Searching crystals of space group Fm-3m for a target net spin moment per atom

There are 10 crystals of space group Fm-3m to choose from. We want one with a net spin moment per atom of 0.87 μB, give or take 0.03 μB. Each candidate is calculated in turn with WC in SIESTA. Before these calculations, the structures had been relaxed with PBEsol.

Earlier calculations give the density of states near the Fermi level of each candidate. The table lists them.

```
candidate  DOS within 0.2 eV of the Fermi level (states/eV per atom)
Sr2CuWO6                                                        0.37
TaRuSn2O6                                                       0.41
CoNi6Pt                                                         1.51
Rb2OsBr6                                                        0.55
Ca2CuWO6                                                        0.36
AlFe3                                                           0.84
FeNi6Pt                                                         1.12
Ba2CaOsO6                                                       0.54
Sr2CrWO6                                                        0.15
BaLaFe2O6                                                       0.31
```

Among crystals of space group Fm-3m, a higher density of states near the Fermi level mostly goes with a larger net spin moment per atom, according to earlier results. The search uses this to pick the next candidate. The first candidate is Rb2OsBr6. Its net spin moment per atom comes out at 0.22 μB. To bring the value up, we need a higher density of states near the Fermi level. FeNi6Pt has 1.12 states/eV per atom and gives 0.87 μB. This is the crystal the search was looking for.